The formation energy of crystals of space group Pmm2 compared with a target value

Among 13 crystals of space group Pmm2, the question is which has a formation energy of -3.2639 eV/atom, within 0.1000 eV/atom. To answer it, candidates are calculated in turn with PBEsol in VASP 6.6.1.

Each candidate's mean atomic mass is known from the start and appears in the following table.

```
candidate,mean atomic mass (u)
Ga2Hg3Pt3,165.81
Hf3GeO8,61.34
AgPtW2,167.66
GaIn7N8,61.59
Ge5Sn3,89.91
Hf2TiTaO8,59.48
CoPtIrRuSi8,64.33
Ag3AuPb3Sb,157.99
Si2Sn3Pb3,129.24
Ti3NbSi8,38.43
ZrW3Si4,94.39
ScInTe2H2,69.50
In3Cu3Sn2,96.56
```

Earlier data on crystals of space group Pmm2 show a tendency that helps here. Those with a higher mean atomic mass mostly also have a higher formation energy, and the next candidate is chosen accordingly.

The search starts with In3Cu3Sn2, which gives 0.1502 eV/atom.

The value is too high. A lower mean atomic mass should help, so Hf2TiTaO8 (59.48 u) is next. Its result is -3.2113 eV/atom.

The search ends with this crystal, after two runs.